The question is at which share of Se replaced by Te the lattice parameter a of GeSe (single layer) reaches 3.997 Å, within 0.010 Å. It is answered by PBEsol calculations in SIESTA 5.4.2. Runs may be carried out at 0, 25, 50, 75 and 100 %, and at no other settings.

The search is started at 25 %, where 4.055 Å results. Too high a value is found, but one run does not show the direction. A second run at 0 % gives 3.996 Å. The target of 3.997 Å is reached within the tolerance. No further settings were tried.